We seek, among 12 films that contain zinc, a crystal whose electron affinity is 1.12 eV to within 0.10 eV. Each candidate is calculated in turn using RPBE in SIESTA. The geometries used here come from an earlier relaxation with PBEsol. The band gap of each candidate is known from earlier calculations and is listed below.

```
candidate        crystal structure    film  band gap (eV)
ZnSnN2(11-20)                 P3m1   5.1 Å           0.31
Mg5ZnO6(100)                  C2/m  12.7 Å           3.57
Mg4ZnO5(001)                  Immm  22.4 Å           2.06
BaZnF4(110)                 Cmc2_1  12.1 Å           5.30
ZnSiN2(11-20)                 R-3m   8.5 Å           1.64
ZnHg4Se5(11-20)                R3m   6.4 Å           1.33
ZnGeN2(010)                 P2_1/c   6.4 Å           1.68
ZnCdHgTe3(100)                Imm2   9.0 Å           1.48
Ti3Zn2O8(0001)                R-3m   9.4 Å           2.52
MgZn3O4(010)                    Cm   8.1 Å           2.03
MgZn3S4(11-20)                P3m1   9.6 Å           3.26
NaZnSb(100)                 P4/nmm  11.0 Å           0.17
```

The choice is guided by a trend seen in earlier results for films that contain zinc: a larger band gap mostly comes with a smaller electron affinity. The first candidate is Mg4ZnO5(001). Its electron affinity comes out as 2.06 eV. The result exceeds the target. We therefore choose Mg5ZnO6(100), whose band gap is larger (3.57 eV), and obtain 1.16 eV. This crystal is the one sought, and the search ends.